Screening crystals of space group Amm2 for electronic permittivity

Calculations with PBEsol in VASP determine the electronic permittivity of 14 crystals of space group Amm2, one at a time, until one comes to 6.793, within 0.200. For each candidate, the band gap is known from earlier calculations:

```
candidate   band gap (eV)
BaTiO3              2.098
ZrHf3O8             4.349
AlGa3AsP3           1.173
MgV2O6              1.879
BaSiO3              3.025
SrTiO3              1.879
Na4CrSO8            2.747
Al3InP4             1.273
Mg2Zn2SeS3          2.114
CaTiO3              2.224
ZrGePb2O6           2.394
NbAlPb2O6           1.332
K5PS4Cl2            2.786
SrTi2SnO6           1.606
```

Earlier results for crystals of space group Amm2 show that those with a larger band gap mostly have a lower electronic permittivity. This trend guided the choice of candidates.

First, SrTiO3 is calculated: 6.248.

With the value too low, the next candidate is SrTi2SnO6, with a smaller band gap (1.606 eV). It yields 6.653.

This crystal satisfies the target, and no further candidates are needed.